The search concerns 9 crystals that contain cadmium, of which one with a bulk modulus of 56 GPa (within 2 GPa) is wanted. Each bulk modulus is calculated separately with optB88-vdW in SIESTA.

Values of the mean nearest-neighbour distance, obtained in earlier calculations, are given for each candidate in the following table.

| candidate | mean nearest-neighbour distance (Å) |
|---|---|
| CaCdPF (P4/nmm) | 2.5557 |
| CdTe (zinc blende) | 2.8629 |
| CdS (wurtzite) | 2.5656 |
| CdO (zinc blende) | 2.2188 |
| Cd3HgSeS3 (P3m1) | 2.5904 |
| Zn3CdO4 (Pm-3m) | 2.2226 |
| CdF2 (fluorite) | 2.3643 |
| Cd2SnPbP4 (I-4) | 2.5974 |
| CdAsSe3 (R-3) | 2.4842 |

Earlier results for crystals that contain cadmium show that a larger mean nearest-neighbour distance mostly goes with a lower bulk modulus. This is used to guide the choice.

A bulk modulus of 51 GPa is obtained for the first candidate, Cd2SnPbP4.

This is too low, so a crystal with a smaller mean nearest-neighbour distance is taken next: CdS, with 2.5656 Å. It gives 58 GPa.

The target is met by this crystal, so no further candidates are examined.